We look for the pressure that gives VZn3 (Cu3Au type) a linear thermal expansion coefficient at 300 K of 11.52 ×10⁻⁶/K, within 0.10 ×10⁻⁶/K. Each run is a PBEsol calculation in VASP 6.6.1. Runs were possible at a fixed set of settings only. These were 0, 2, 4 and 8 GPa.

We start at 0 GPa. The result is 12.43 ×10⁻⁶/K. The search began at an extreme setting. The result came out too high. Only settings on one side can bring it down, so 2 GPa is next. The new value is 11.57 ×10⁻⁶/K. That is within the tolerance, and the search ends.